**The density across crystals that contain selenium and the search for a match**

We searched 9 crystals that contain selenium for a density of 8.8 g/cm³ (within 0.1 g/cm³). The density of each candidate was computed in turn with rev-vdW-DF2 in Quantum ESPRESSO 7.5. Below, the candidates are listed together with their known mean atomic mass.

```json
[
  {"candidate": "W2Se3S", "structure": "Pm", "mean atomic mass (u)": 106.1},
  {"candidate": "Mg4Se3S", "structure": "Pm-3m", "mean atomic mass (u)": 45.8},
  {"candidate": "Mo3Te2Se4", "structure": "P-3m1", "mean atomic mass (u)": 95.4},
  {"candidate": "ZrHfSeS3", "structure": "P3m1", "mean atomic mass (u)": 74.1},
  {"candidate": "Re4Te7Se", "structure": "P3m1", "mean atomic mass (u)": 143.1},
  {"candidate": "Fe3Se2S", "structure": "P4/nmm", "mean atomic mass (u)": 59.6},
  {"candidate": "TiMoSe4", "structure": "P-6m2", "mean atomic mass (u)": 76.6},
  {"candidate": "Ge8Se7S", "structure": "Cm", "mean atomic mass (u)": 72.9},
  {"candidate": "GaSbTeSe2", "structure": "R3m", "mean atomic mass (u)": 95.4}
]
```

For crystals that contain selenium, earlier results indicate that the density is mostly higher where the mean atomic mass is higher. We rely on this when choosing candidates.

The search starts with Re4Te7Se, which gives 9.3 g/cm³. The result exceeds the target, which points to a lower mean atomic mass. We therefore take W2Se3S (106.1 u) and obtain 8.8 g/cm³. This is within the tolerance of the target value, so this crystal is the one we were looking for, found after two runs.